For K3P (P6_3/mmc), the biaxial strain in the (0001) plane is sought at which the mean nearest-neighbour distance comes to 3.3165 Å within 0.0008 Å. The runs use PET-OMat-S in UPET 0.3.1. Calculations are available only at the following settings: 0, +1.2, +2.4 and +3.6 %.

At +3.6 %, the first run yields 3.3142 Å. A value that is too low at an extreme setting leaves one direction open. The search moves to +1.2 %, which gives 3.3226 Å.

Drawing a straight line through the last two results puts the target near +2.9 %. At +2.4 %, the nearest setting, the value is 3.3181 Å. Between the adjacent settings +2.4 % and +3.6 % the result passes through 3.3165 Å, but neither setting gives a value within the tolerance. The best available choice is +2.4 %, at 3.3181 Å. The target would be reached at about +2.9 % on a straight line between the two results.